### Control of volume per atom in PbZrO3 (P4mm) by biaxial strain in the (001) plane

The aim is to find the biaxial strain in the (001) plane that brings the volume per atom of PbZrO3 (P4mm) to 14.398 Å³ with a tolerance of 0.020 Å³. Calculations are carried out at the PBEsol level in Quantum ESPRESSO 7.5. No settings other than -0.75, 0, +0.75 and +1.5 % were included in the calculations.

A first run is performed at +1.5 % and gives 14.619 Å³. The result to date is too high. It is established that stretching a crystal usually gives it more volume, so the search continues with +0.75 %, for which a value of 14.495 Å³ is obtained. A linear estimate based on the last two runs places the target near +0.16 %. The closest setting available is 0 %, which yields 14.386 Å³. This value meets the target within the tolerance, and no further calculations are required.